The aim is to find, among 10 crystals of space group R-3m, one whose band gap is 0.66 eV within 0.03 eV. Candidates are done one at a time, with WC in SIESTA 5.4.2. The structures were not relaxed with the method used here. They were relaxed with PBEsol first.

The mean atomic mass of each candidate is listed below. These values are already known.

```
candidate,mean atomic mass (u)
Mo2N,68.6
YSc2InN4,43.7
ScAlN2,25.0
NiO,37.3
SiGe,50.4
AlCuO2,30.6
CoNi,58.8
PdPt3,172.9
ZnCu,64.5
CoPd6Pt,111.6
```

The candidates are crystals of space group R-3m. In earlier results for such crystals, a higher mean atomic mass mostly went with a smaller band gap. This rule guides the search. The first candidate is ZnCu. Its band gap comes out at 0.00 eV. That is too low. The next candidate has a lower mean atomic mass. It is ScAlN2, at 25.0 u, and it gives 0.66 eV. This crystal matches the target. The search ends after two runs.